**Screening crystals that contain germanium for a chosen value of minimum direct gap**

Which of these 14 crystals that contain germanium has a minimum direct gap of 1.908 eV, within 0.200 eV? I answered this with PBEsol calculations in SIESTA, one candidate after another. The crystal structures were relaxed beforehand with r2SCAN, not with the method used here.

The mean atomic mass is already known for every candidate and is listed below.

```
candidate	mean atomic mass (u)
Hf2WGeO8 (P2)	61.79
Li2GeF6 (P321)	22.28
HfSi2GeO8 (C2)	36.27
ZrHfGe2O6 (Pmm2)	51.10
ZrSiGe2O6 (Pmm2)	36.06
ZrGeO4 (Pmmm)	37.98
Sc2SiGeO7 (Cm)	27.51
In2SiGeO7 (Cm)	40.21
Mg2Ge2Sb3P (C2)	73.77
ZrHfGe2O8 (Pm)	45.25
Si3Ge2SnN8 (Pm)	32.88
Si7Ge (R3m)	33.65
Ge3N4 (I-43d)	39.13
SiGe (P2_1)	50.36
```

Among crystals that contain germanium, a higher mean atomic mass has mostly gone with a smaller minimum direct gap in earlier results, so I let that guide which candidate to try.

For Mg2Ge2Sb3P, the first candidate, I get 0.476 eV. To bring the value up I go to a lower mean atomic mass: Hf2WGeO8 at 61.79 u gives 0.982 eV. The last two results define a straight line that reaches the target at a mean atomic mass of about 39.87 u. Of the candidates not yet calculated, In2SiGeO7 (40.21 u) is closest, and its result is 2.372 eV. Going by a straight line through the last two results, the target lies near a mean atomic mass of 47.41 u. The closest remaining candidate is ZrHfGe2O8, at 45.25 u, which gives 3.877 eV. The rule of thumb fails for ZrHfGe2O8: the result moved away from the target. Clearly the mean atomic mass is not all that matters. I keep searching. To bring the value down I go to a higher mean atomic mass: ZrHfGe2O6 at 51.10 u gives 1.843 eV. The result is close enough to 1.908 eV, which makes this the crystal I was after.